Calculations with PBE in GPAW were used to establish the share of In replaced by Ga at which InTe (I4/mcm) attained a volume per atom of 30.81 Å³, with a tolerance of 0.20 Å³. The grid of settings comprised 0, 25, 50, 75 and 100 % only.

The first run, at 0 %, gave 33.24 Å³. Since the result from the extreme setting used first was too high, all remaining candidates lay on one side of it. The run with 25 % followed and yielded 32.02 Å³. The straight line through the previous two runs crossed the target at about 50 %. At 50 %, the setting nearest to this, the value was 30.92 Å³. With this result inside the tolerance, the search ended.

The following table summarizes every run carried out for this section, in chronological order.

```
share replaced (%)	volume per atom (Å³)
0	33.24
25	32.02
50	30.92
```